The question addressed here is which pressure gives ZnPbSe2 (R3m) a lattice parameter c of 24.030 Å, with a tolerance of 0.040 Å. The answer is obtained from PBEsol calculations in VASP. Calculations are available only at the following settings: 0, 1.5, 3 and 4.5 GPa.

A first calculation is carried out at 0 GPa. It gives 24.471 Å. At this stage the result is too high. It is known that pressure usually shortens the lattice parameters. The search therefore moves to 3 GPa, where the calculated value is 23.951 Å. The target lies between the results at 0 GPa and 3 GPa, so the next run is made at 1.5 GPa, between the two. It gives 24.157 Å. No available setting reproduces 24.030 Å within the tolerance. The neighbouring settings 1.5 GPa and 3 GPa bracket the target, and the better of them, 3 GPa, gives 23.951 Å. A straight line through both results reaches the target at approximately 2.4 GPa.